### Strain along [001] under uniaxial stress and the volume per atom of In4CuAg (I422)

In this example, runs with PET-MAD-S 1.6 in UPET 0.3.1 are made at different settings of strain along [001] under uniaxial stress until the volume per atom of In4CuAg (I422) lies within 0.01 Å³ of 21.04 Å³. Runs can be carried out at 0, +1, +2 and +3 %, and at no other setting.

At 0 %, the starting point, the result is 20.99 Å³. So far the value is too low. It is known that stretching a crystal usually gives it more volume. The search therefore moves to +1 %, with the result 21.04 Å³. The target is reached within the tolerance after two runs, and the search ends here.